**Locating the biaxial strain in the (001) plane at which Sr2TiNbO6 (I4/m) attains a given density**

Using PBEsol in VASP 6.6.1, we determined the biaxial strain in the (001) plane required for the density of Sr2TiNbO6 (I4/m) to equal 5.64 g/cm³ within 0.02 g/cm³. Runs are available at -3, -1.5, 0, +1.5 and +3 % and at no other settings.

The search started at 0 %, where the value obtained was 5.53 g/cm³. The next setting, -1.5 %, was selected on physical grounds: the value so far was too low, and stretching a crystal usually lowers its density. This run gave 5.65 g/cm³. The result is within the tolerance, and no further runs were needed. In total the search took two runs.